The aim is to find which of 14 crystals that contain germanium has a mean nearest-neighbour distance of 2.041 Å, to within 0.040 Å. The mean nearest-neighbour distance is calculated for one candidate at a time with SevenNet-l3i5 in SevenNet. For each candidate, the mean atomic mass is known in advance:

\begin{tabular}{lrr}
\hline
candidate & structure & mean atomic mass (u) \\
\hline
SiGeO4 & I-4 & 27.5 \\
LaNbSiGeO8 & I-4m2 & 38.4 \\
Mn4Ru2SiGe & P-4m2 & 65.3 \\
ZrGe2SnO6 & P4/mmm & 45.1 \\
Ge4SeS3 & C2/m & 58.2 \\
ZrSi3Ge2C2 & Pm & 43.1 \\
WSiGe & Cmmm & 94.9 \\
CrCoGe & P6\_3/mmc & 61.2 \\
SiGe & P3m1 & 50.4 \\
Ru4SiGe & P-6m2 & 84.2 \\
La2MnCoSiGe & Pmm2 & 82.1 \\
ZnCu2GeTe4 & Aem2 & 96.9 \\
W3MoSi7Ge & Cm & 76.4 \\
Ge3Sn3As8 & R3 & 83.8 \\
\hline
\end{tabular}

Candidates are picked using a trend seen in earlier results for crystals that contain germanium, where a higher mean atomic mass mostly goes with a larger mean nearest-neighbour distance. The first calculation, for SiGe, gives a mean nearest-neighbour distance of 2.416 Å. Too high, so SiGeO4 is chosen next for its lower mean atomic mass of 27.5 u. Its result is 1.655 Å. Drawing a straight line through the two latest results gives a mean atomic mass of about 39.1 u. LaNbSiGeO8, with 38.4 u, is the nearest of those remaining and gives 1.799 Å. The value is below the target. The next candidate has a higher mean atomic mass: ZrGe2SnO6, at 45.1 u, which gives 2.199 Å. On a linear estimate, the target corresponds to a mean atomic mass near 42.5 u. Among the remaining crystals ZrSi3Ge2C2 is closest, at 43.1 u, and its result is 2.020 Å. This is the crystal that matches 2.041 Å, so the search finishes here.